For Be4Te3Se (P-4m2), the pressure is varied until the band gap reaches 2.869 eV within 0.010 eV. Each run is a TASK calculation in GPAW. The geometries come from an earlier relaxation with r2SCAN. Results are available for 0, 2, 4 and 6 GPa, and nowhere in between.

The search opens with a run at 0 GPa, which gives 3.065 eV. Starting from an end of the range produced a value that was too high, so all remaining candidates lie on one side. Next in line is 4 GPa, with a result of 2.865 eV. With the target of 2.869 eV met within the tolerance, the search ends. For exactly 2.869 eV, interpolation between the runs gives a setting of about 3.92 GPa.